Which of 11 films that contain oxygen has an ionisation energy of 5.082 eV, within 0.200 eV? The ionisation energy is calculated with PBE in Quantum ESPRESSO for one candidate at a time. The crystal structures had been relaxed beforehand with r2SCAN.

For each candidate the band gap is already known from earlier work of this kind and appears in the table that follows.

| candidate | crystal structure | film | band gap (eV) |
|---|---|---|---|
| ZrSeO(100) | P4/nmm | 9.1 Å | 1.073 |
| In2O3(100) | C2/m | 17.4 Å | 0.809 |
| NaLaO2(11-20) | R-3m | 5.4 Å | 1.758 |
| NaNO2(100) | Imm2 | 8.9 Å | 2.253 |
| Sr2PdO3(001) | Immm | 12.7 Å | 0.272 |
| Cs2O(11-20) | R-3m | 4.1 Å | 0.760 |
| ZrO2(010) | P2_1/c | 10.4 Å | 1.962 |
| SiO2(100) | P4_12_12 | 10.1 Å | 2.522 |
| Nb2O5(110) | C2/m | 11.0 Å | 2.404 |
| ZrSiGe2O8(100) | Cmmm | 9.3 Å | 1.097 |
| HfSnO4(110) | I4_1md | 9.6 Å | 2.461 |

Previous results for films that contain oxygen show band gap and ionisation energy rising mostly together, those with a larger band gap having a higher ionisation energy. This guides the selection.

First, ZrSiGe2O8(100) is calculated. Its ionisation energy comes out as 6.832 eV. The value exceeds the target, so the search moves to a smaller band gap, taking Sr2PdO3(001) (0.272 eV). Its result is 2.777 eV. A straight line through the last two results puts the target at a band gap of about 0.741 eV. Among the crystals left, Cs2O(11-20) comes nearest, with 0.760 eV, and it gives 2.065 eV. The rule of thumb fails for Cs2O(11-20), whose result lies further from the target. Other things besides the band gap matter, and the search continues. To raise the value, a crystal with a larger band gap is needed. ZrSeO(100), with 1.073 eV, gives 5.202 eV. It is thus the crystal that was looked for.